This entry seeks the strain along [100] under uniaxial stress at which ZnBe3O4 (Amm2) has a volume per atom of 8.223 Å³. A deviation of 0.004 Å³ is accepted. The runs use PET-OMAD-S+D3(BJ) in UPET 0.3.1. Runs are available only at the following settings: -2.25, -1.5, -0.75 and 0 %.

A first calculation at 0 % yields 8.248 Å³. It is known that stretching a crystal usually gives it more volume. The value reached so far is too high. The next run therefore uses -0.75 %. Its result is 8.222 Å³.

This lies within the tolerance, and the search ends. Interpolation between the runs puts exactly 8.223 Å³ at about -0.721 %.